**Candidate crystals of space group Amm2 for a prescribed volume per atom**

Which of 10 crystals of space group Amm2 has a volume per atom of 24.5 Å³, within 1.0 Å³? Calculations with PET-MAD-S 1.6 in UPET are run for one candidate at a time. The candidates and their known mean atomic masses are listed below.

| candidate | mean atomic mass (u) |
|---|---|
| LiPb | 107.1 |
| MgSiSnO5 | 31.4 |
| Li5PS4Cl2 | 22.1 |
| CsPbIBr2 | 125.4 |
| In3TlAs3P | 100.6 |
| Al4As3P | 45.5 |
| CsKPb2Br6 | 106.6 |
| ZrTi2TaSi8 | 49.4 |
| Al2B2SbN3 | 29.9 |
| Al4AsP3 | 34.5 |

Earlier work on crystals of space group Amm2 links the mean atomic mass to the volume per atom. Where the mean atomic mass is higher, the volume per atom is mostly larger as well. This guides the selection. MgSiSnO5 is calculated first. The result is 11.1 Å³. The value falls short of the target, so the search moves to a higher mean atomic mass. The next candidate, In3TlAs3P, has 100.6 u. It yields 28.3 Å³. Too high a value calls for a lower mean atomic mass. The candidate ZrTi2TaSi8, with 49.4 u, is calculated next and gives 14.8 Å³. The search ends without a match. The results so far and the rule that guided the search put the mean atomic mass of the wanted crystal between 49.4 u and 100.6 u. None of the untried candidates falls in that range. The closest result was that of In3TlAs3P, at 28.3 Å³.